A crystal with a mean nearest-neighbour distance of 1.98 Å, within 0.03 Å, is sought among 15 crystals of three elements. One candidate at a time is calculated with MACE-MPA-0 in MACE.

For all candidates, the mean atomic mass is known in advance, as listed below.

| candidate | mean atomic mass (u) |
|---|---|
| BaBiO3 (Fm-3m) | 79 |
| ZrTaN (P31m) | 95 |
| CsS2O6 (Fd-3m) | 33 |
| YTaO4 (P2/c) | 56 |
| Mg3Cu2O5 (R-3m) | 28 |
| Li8HfO6 (R-3) | 22 |
| Ag3AsS3 (R3c) | 71 |
| In2Ni3Bi2 (C2/m) | 118 |
| LaLu3O6 (P3m1) | 76 |
| Ca2Cr2O5 (Pbam) | 29 |
| Nb3W2Mo (P3m1) | 124 |
| EuCd2As2 (P-3m1) | 105 |
| NiPtRu2 (Cm) | 114 |
| FeNi2Si (Heusler) | 50 |
| GaIn2N3 (P-3m1) | 57 |

We rely on a trend found in earlier results for crystals of three elements. A higher mean atomic mass there mostly comes with a larger mean nearest-neighbour distance. This trend informs which candidate to try. The first calculation, for BaBiO3, gives 2.40 Å. The value lies above the target. The next choice is Ca2Cr2O5, with a lower mean atomic mass of 29 u. It gives 2.04 Å. The result is above the target. A lower mean atomic mass is chosen next: Li8HfO6, with 22 u, which gives 1.96 Å. This value is within the tolerance. The search ends with this crystal, after three runs.